Among 12 crystals that contain tin, one was sought whose mean nearest-neighbour distance came to 2.94 Å, to within 0.04 Å. The candidates were calculated one by one with PBE, using VASP 6.6.1. The values of the mean atomic mass, known in advance for each candidate, are collected below.

| candidate | structure | mean atomic mass (u) |
|---|---|---|
| CaZnSn2O6 | R3 | 44 |
| Mn6GeSn | P4/mmm | 65 |
| CdGe2SnO7 | C2 | 44 |
| Cu2AgSn | Heusler | 88 |
| ScTaSn2O6 | Pmm2 | 56 |
| MnSnTe3 | R3 | 111 |
| CsRbSnBrCl5 | Imm2 | 66 |
| HfNi2SnO6 | R3 | 51 |
| Cs2SnBr6 | Fm-3m | 96 |
| Cs2ZnSnBr6 | I4/m | 93 |
| ZrTiSn2O6 | P4mm | 47 |
| ZrHfSn2O6 | P4/mmm | 60 |

In choosing among the candidates, use was made of earlier results for crystals that contain tin: those with a higher mean atomic mass had mostly shown a larger mean nearest-neighbour distance. Starting with ZrHfSn2O6, the calculation gave 2.24 Å. As the value was below the target, Cs2SnBr6 was calculated next, having a higher mean atomic mass, 96 u. It gave 2.95 Å. It was thus the crystal that had been looked for, with a result matching the target of 2.94 Å.